Finding the pressure that gives LaP (rock salt) a chosen maximum zone-centre phonon frequency without LO shift

We want to find the pressure at which LaP (rock salt) has a maximum zone-centre phonon frequency without LO shift of 166 cm⁻¹, with a tolerance of 1 cm⁻¹. To do this, we run r2SCAN calculations in the unnamed plane-wave code at several settings. Only a fixed set of settings is available for the runs, namely 0, 2, 4 and 8 GPa.

Our first calculation is at 4 GPa. The result is 172 cm⁻¹. That is higher than we want. One run alone does not show which way the setting should change, so a second run follows at 0 GPa, giving 158 cm⁻¹.

Assuming the result changes linearly through the last two runs, the target lies at about 2.3 GPa. Using the nearest possible setting, 2 GPa, we obtain 166 cm⁻¹. The value is within the tolerance, which completes the search after three runs.